The question is which of 12 crystals of space group P4/nmm has a maximum zone-centre phonon frequency without LO shift of 416 cm⁻¹, within 10 cm⁻¹. I calculate the maximum zone-centre phonon frequency without LO shift with r2SCAN in VASP 6.6.1, one candidate at a time.

The volume per atom of each candidate is known from earlier calculations and appears in the table below.

| candidate | volume per atom (Å³) |
|---|---|
| TaSiAs | 16.1 |
| SrClF | 19.8 |
| TaAg | 17.7 |
| BaCdAsF | 23.5 |
| BaCdSbF | 26.1 |
| Al2GaN3 | 8.6 |
| CsCdP | 30.1 |
| LaSCl | 27.5 |
| ThIr2Si2 | 17.4 |
| CsMgSb | 36.7 |
| KCdBi | 34.0 |
| ZrAg | 20.0 |

Earlier results for crystals of space group P4/nmm show that those with a larger volume per atom mostly have a lower maximum zone-centre phonon frequency without LO shift, and I use that to guide the choice.

BaCdAsF goes first, at 257 cm⁻¹.

The result falls short, so a crystal with a smaller volume per atom comes next. For TaSiAs (16.1 Å³) I get 418 cm⁻¹.

It falls within the tolerance, so this crystal is the one, found after two runs.